# Screening crystals of space group R-3m for bulk modulus

This section identifies which of 9 crystals of space group R-3m has a bulk modulus of 218 GPa, within 8 GPa. The bulk modulus is calculated for one candidate at a time with PET-MAD-S 1.6+D3(BJ) in UPET 0.3.1.

Each candidate's mean nearest-neighbour distance has been determined in earlier calculations. The values are as follows.

| candidate | mean nearest-neighbour distance (Å) |
|---|---|
| Bi4Te3Se3 | 2.99 |
| Sb2Te3 | 3.02 |
| Bi2Te3 | 3.09 |
| NaAsF4 | 2.15 |
| BaSr3F8 | 2.50 |
| As2Te3 | 2.86 |
| Si3Ge3N8 | 1.87 |
| NaBiF4 | 2.34 |
| MgCl2 | 2.50 |

In earlier work on crystals of space group R-3m, crystals with a larger mean nearest-neighbour distance were mostly found to have a lower bulk modulus. The search uses this tendency to select candidates. Calculated first, MgCl2 has a bulk modulus of 23 GPa. This is too low, so a crystal with a smaller mean nearest-neighbour distance is taken next: Si3Ge3N8, whose mean nearest-neighbour distance is 1.87 Å. It gives 275 GPa. A straight line through the last two results places the target at a mean nearest-neighbour distance of about 2.01 Å. Of the remaining candidates, NaAsF4 comes closest (2.15 Å) and gives 68 GPa. The search ended without a match. The results so far and the rule that guided the search place the wanted crystal at a mean nearest-neighbour distance between 1.87 Å and 2.15 Å, but none of the untried candidates lies in that range. The closest result was that of Si3Ge3N8, at 275 GPa.